It is to be determined at which share of Sn replaced by C the lattice parameter a of TiFe2Sn (Heusler) is 5.34 Å, with a tolerance of 0.03 Å. r2SCAN calculations in the unnamed code are used for this. The choice of setting is confined to 0, 25, 50, 75 and 100 %, as runs cannot be performed anywhere else.

A first run was made at 75 %, giving 5.54 Å. This value is too high, and from a single run the direction of the correction cannot be told, so a second run was made at 25 %. It gave 5.85 Å. The next run was made on the other side, at 100 %, because the last step had gone the wrong way. It gave 5.35 Å. The value is accepted, since it falls within the tolerance of the target. The search ends after three runs.